For Y3TiO6 (P-62m) I look for the share of O replaced by P that brings the maximum atomic spin moment to 0.264 μB within 0.030 μB. The runs are PBEsol calculations done in SIESTA. The structures used here had been relaxed beforehand with r2SCAN, not with the method of the calculations themselves. Calculations can be done at 0, 5.56, 8.33 and 16.67 % and at no other settings.

The first run, at 0 %, gives 0.570 μB. I began at an extreme setting, and the value came out too high. That leaves the settings on a single side, and of these I take 5.56 % next. The result is 0.425 μB. The linear estimate through the last two points is 11.7 %. Taking the nearest available setting, 8.33 %, I obtain 0.264 μB. This result lies close enough to 0.264 μB, and the search ends after three runs.